# Finding the share of S replaced by Se that gives ReWS4 (single layer) a target mean nearest-neighbour distance

At what share of S replaced by Se does the mean nearest-neighbour distance of ReWS4 (single layer) come to 2.42 Å, within 0.01 Å? To find out, we ran r2SCAN calculations in GPAW at several settings. The calculations can only be carried out at 0, 25, 50, 75 and 100 %, so the answer has to come from among these settings.

The search begins at 25 %, where the value is 2.40 Å.

Because the result is too low and the trend is not yet known, a second calculation follows at 75 %, with 2.46 Å.

Fitting a straight line through the two most recent results gives about 42 %, and the nearest setting, 50 %, yields 2.42 Å.

The result is within the tolerance, which completes the search after three runs.